We are looking for a crystal with an effective hole mass of 1.46 mₑ, give or take 0.10 mₑ, among 11 crystals that contain tin. Each candidate is calculated in turn with PBEsol, using FLEUR. Before these calculations, all structures were relaxed with PBE. Values of band gap already calculated for the candidates:

```
candidate           band gap (eV)
Ti2SnPbO6 (P4/mmm)           1.27
Mg3SnPb2Se6 (C2/m)           0.57
Cd2SnF6 (Cmmm)               2.02
Si9Sn (I-4)                  0.52
SnSiO4 (Cmmm)                1.73
SnO2 (I4_1/amd)              1.20
SrSnSe2 (Fd-3m)              1.40
GeSnO3 (Amm2)                0.93
GeSnN2 (Ima2)                0.75
SiGeSn2O8 (Immm)             1.06
Cs2SnPbI6 (P4/m)             0.99
```

For crystals that contain tin, earlier data show a larger effective hole mass mostly accompanying a larger band gap. That trend informs which candidate comes next.

A first run on SnO2 returns an effective hole mass of 4.64 mₑ.

Above target, hence a candidate with a smaller band gap: Si9Sn, with 0.52 eV, giving 0.21 mₑ.

Linear estimate from the last two results: a band gap of about 0.71 eV. The closest remaining candidate is GeSnN2, at 0.75 eV, which gives 0.63 mₑ.

As the result is below the target, the next candidate should have a larger band gap. Cs2SnPbI6, at 0.99 eV, comes out at 0.15 mₑ.

The result for Cs2SnPbI6 moved away from the target, against the rule of thumb, so band gap is not all that counts. The search goes on. As the result is below the target, the next candidate should have a larger band gap. SiGeSn2O8, at 1.06 eV, comes out at 1.39 mₑ.

This crystal is the one sought, and the search ends.